Searching films that contain aluminium for a given electron affinity

Target: electron affinity equal to 3.7 eV within 0.1 eV, among 9 films that contain aluminium. Method PBE, code VASP, one candidate per run.

The band gap of each candidate is known from earlier calculations:

```
candidate          crystal structure    film  band gap (eV)
Al3InSb2P2(010)                   Cm   8.4 Å            1.1
AlInP2(11-20)                    R3m  10.1 Å            1.2
Al2SbP(010)                       Cm   6.2 Å            0.2
ScAlO3(11-20)                    R-3   5.1 Å            3.2
Al2Ga2C3(11-20)                 R-3m   8.4 Å            0.9
Al4InAs2P3(11-20)                R3m   6.0 Å            0.5
Sc2AlN3(001)                    Immm  18.5 Å            0.7
Al4SbAsP2(11-20)                 R3m   8.1 Å            0.9
GaAlN2(11-20)                   P3m1   4.8 Å            1.5
```

Among films that contain aluminium, a larger band gap has mostly gone with a smaller electron affinity in earlier results, so the search uses that.

Starting with Al4InAs2P3(11-20), the electron affinity comes out as 4.9 eV. Since the value is too high, a larger band gap is needed. GaAlN2(11-20), with 1.5 eV, gives 3.9 eV. The result is too high. ScAlO3(11-20), whose band gap is 3.2 eV and so larger, gives 3.0 eV. Result after three runs: no hit. Based on the values so far and the search rule, the crystal being sought should have a band gap between 1.5 eV and 3.2 eV, but none of the untried candidates falls in that range. Closest was GaAlN2(11-20) at 3.9 eV.